# The band gap of sheets that contain zirconium and a search for a target value

Using SIESTA with vdW-DF-C09, the band gap is calculated for one candidate at a time, to find which of 10 sheets that contain zirconium has a value of 0.442 eV, within 0.040 eV. From previous calculations, the mean nearest-neighbour distance is known for all of the candidates. These values are collected in the table.

| candidate | form | mean nearest-neighbour distance (Å) |
|---|---|---|
| ZrHf2S6 | 2 layers | 2.537 |
| ZrWSe4 | single layer | 2.600 |
| ZrSeS | 2 layers | 2.601 |
| ZrTeSe | single layer | 2.754 |
| ZrSnSe3S | single layer | 2.623 |
| SrZrTe6 | single layer | 3.095 |
| ZrNCl | single layer | 2.332 |
| ZrHf2Se6 | single layer | 2.669 |
| Zr3SnS8 | single layer | 2.567 |
| ZrHf2Se3S3 | 3 layers | 2.578 |

For sheets that contain zirconium, previous calculations suggest that a larger mean nearest-neighbour distance usually goes together with a smaller value of the band gap. The search made use of this trend.

The first calculation is for ZrTeSe and gives 0.000 eV. This is too low, so the next candidate has a smaller mean nearest-neighbour distance: ZrSeS, with 2.601 Å. It gives 0.455 eV. With this value inside the tolerance, this crystal is the one that was looked for.